This workflow looks for the thickness of a film with (100) faces that brings the minimum direct gap of AlGaO3 (C2/m) to 2.322 eV, allowing a deviation of 0.020 eV, and answers the question with revPBE calculations in SIESTA 5.4.2. These calculations start from structures relaxed in a preceding step with PBE. Runs are possible only at the following settings: 5.2, 10.4, 15.7 and 20.9 Å.

At 10.4 Å, the starting point, the result is 2.593 eV. This is too high, and a single run does not show which way the setting should move, so a second run follows at 15.7 Å. It gives 2.675 eV. The last step moved the value the wrong way, so the next run is at 5.2 Å, on the other side, and gives 2.332 eV. Since the result falls inside the tolerance, the search is complete after three runs.